We are looking for a crystal with a maximum zone-centre phonon frequency without LO shift of 1154.06 cm⁻¹, give or take 10.00 cm⁻¹, among 8 crystals of space group I4/mmm. Each candidate is calculated in turn with AM05, using VASP.

The mean atomic mass is available for all the candidates, as follows.

```json
[
  {"candidate": "NbNi2Si2", "mean atomic mass (u)": 53.29},
  {"candidate": "InAu2", "mean atomic mass (u)": 169.59},
  {"candidate": "Ca2SiO4", "mean atomic mass (u)": 24.61},
  {"candidate": "Sr2SiO4", "mean atomic mass (u)": 38.19},
  {"candidate": "WSi2", "mean atomic mass (u)": 80.00},
  {"candidate": "Bi2SeO2", "mean atomic mass (u)": 105.79},
  {"candidate": "K2MgH4", "mean atomic mass (u)": 15.22},
  {"candidate": "TaNi2Si2", "mean atomic mass (u)": 70.90}
]
```

For crystals of space group I4/mmm, earlier data show a lower maximum zone-centre phonon frequency without LO shift mostly accompanying a higher mean atomic mass. That trend informs which candidate comes next. The first candidate is Bi2SeO2, and its maximum zone-centre phonon frequency without LO shift comes out as 441.02 cm⁻¹. Below target, hence a candidate with a lower mean atomic mass: K2MgH4, with 15.22 u, giving 1154.06 cm⁻¹. This crystal meets the target of 1154.06 cm⁻¹, so no further candidates need checking.